Matching a target mean nearest-neighbour distance within crystals that contain tin

We search 11 crystals that contain tin for a mean nearest-neighbour distance of 2.10 Å within 0.03 Å, computing one candidate at a time with PET-OMat-S in UPET 0.3.1.

The table gives the mean atomic mass, already known, for every candidate.

<table>
<tr><th>candidate</th><th>structure</th><th>mean atomic mass (u)</th></tr>
<tr><td>TiCo2SnO6</td><td>R3</td><td>38.0</td></tr>
<tr><td>Si2Ge3Sn</td><td>C222</td><td>65.5</td></tr>
<tr><td>Ge2Sn6Te2Se5S</td><td>Pm</td><td>96.2</td></tr>
<tr><td>MnSnO3</td><td>R3c</td><td>44.3</td></tr>
<tr><td>InAu2SnSb</td><td>P3m1</td><td>149.8</td></tr>
<tr><td>ZrHf2SnO8</td><td>Cmmm</td><td>57.9</td></tr>
<tr><td>Cu3AuSn4</td><td>Pmma</td><td>107.8</td></tr>
<tr><td>Ni3Ag3Sn2</td><td>Amm2</td><td>92.1</td></tr>
<tr><td>Au3Pd4Sn2</td><td>P-3m1</td><td>139.3</td></tr>
<tr><td>WSnS4</td><td>Imma</td><td>71.8</td></tr>
<tr><td>LiTiSnBiO6</td><td>R3</td><td>47.8</td></tr>
</table>

For crystals that contain tin, previous calculations show that mean atomic mass and mean nearest-neighbour distance mostly rise together. A higher mean atomic mass thus points to a larger mean nearest-neighbour distance, and we choose accordingly.

The first candidate is Cu3AuSn4, and its mean nearest-neighbour distance comes out as 2.69 Å.

The value is too high. Next is MnSnO3, whose mean atomic mass of 44.3 u is lower, and the result is 2.09 Å.

That matches the target of 2.10 Å, and the search ends after two runs.